At what strain along [100] under uniaxial stress does W3MoO12 (I4mm) reach a reflectance at 589 nm of 21.10 %, to within 0.20 %? Calculations with r2SCAN (shifted to the evGW0@r2SCAN gap) in VASP can settle this. You can't pick an arbitrary value here. Runs are possible only at -2.4, -1.2, 0, +1.2 and +2.4 %.

The run at +1.2 % is the starting point, and it yields 24.40 %. Too high, but a single run doesn't show the trend. A second run at -1.2 % gives 21.69 %. The direction was right, but the change was too small. Going further, to -2.4 %, gives 21.05 %. So -2.4 % does it, with 21.05 %. That took three runs in total. Between the runs, 21.10 % itself would be hit at around -2.31 %.